### Target band gap among crystals of space group P3m1

Which of 11 crystals of space group P3m1 has a band gap of 1.206 eV, to within 0.100 eV? Calculations with AM05 in ABINIT, one candidate at a time, answer this. We already have the volumes per atom of all the candidates from earlier work:

| candidate | volume per atom (Å³) |
|---|---|
| ScAlBN3 | 10.10 |
| AlGaBN3 | 9.25 |
| GaBSbP | 19.01 |
| YAlBN3 | 11.12 |
| SiSn7 | 33.10 |
| InBSbP | 21.50 |
| HfSiC2 | 12.94 |
| Mg2TeSe | 30.01 |
| AlInBN3 | 10.48 |
| GaAlN2 | 10.99 |
| AlBSbP | 19.33 |

For crystals of space group P3m1, previous results suggest that the band gap is usually smaller when the volume per atom is larger. This steers the search.

For ScAlBN3, the first candidate, the calculated band gap is 2.682 eV. This is above the target, so we move to a crystal with a larger volume per atom, namely InBSbP (21.50 Å³), which gives 0.240 eV. From a straight line through the last two results, the volume per atom we want is about 16.99 Å³. The nearest remaining candidate is GaBSbP (19.01 Å³), giving 0.628 eV. The linear estimate from the last two results is a volume per atom of about 15.30 Å³. The closest remaining candidate is HfSiC2, at 12.94 Å³, which gives 1.196 eV. This crystal is the one sought, which ends the search after four runs.